The mean nearest-neighbour distance of CdTe (zinc blende) is to be brought to 2.753 Å, within 0.010 Å, by choosing the share of Te replaced by Se. BLYP calculations in SIESTA are used. Runs can be made at 0, 25, 50, 75 and 100 % only.

The search starts at 100 %. This gives 2.712 Å. A result that is too low at an extreme setting leaves settings on one side only. The search therefore continued with 50 %. This run gave 2.777 Å. A linear estimate from the last two runs puts the target near 68 %. The closest setting is 75 %, which gives 2.746 Å. At 75 %, the result of 2.746 Å meets the target of 2.753 Å. The search ends after three runs.